This section asks which strain along [11-20] under uniaxial stress gives MgZnO2 (P3m1) a maximum zone-centre phonon frequency without LO shift of 517.74 cm⁻¹, within 0.40 cm⁻¹, and answers it with PBE calculations in VASP. Calculations can be done at -2.4, -1.6, -0.8 and 0 % and at no other setting.

Starting at 0 %, the result is 515.98 cm⁻¹.

A value that is too low at the outermost setting leaves a single direction open. The search therefore continues with -1.6 % and obtains 520.57 cm⁻¹.

A linear estimate from the last two runs puts the target at about -0.61 %. The nearest available setting, -0.8 %, gives 517.93 cm⁻¹.

This is within the tolerance, and the search ends.